Al5GaN6 (Cm): finding the strain along [001] under uniaxial stress that gives the wanted band gap

Using PBE in VASP, I searched for the strain along [001] under uniaxial stress at which Al5GaN6 (Cm) has a band gap of 3.606 eV, to within 0.007 eV. The available runs cover -1, 0, +1 and +2 % and nothing in between.

At 0 % the result is 3.578 eV.

That is too low, and one run does not tell me which way to go, so I try -1 % next. It gives 3.604 eV.

This result meets the target within the tolerance, and two runs were enough.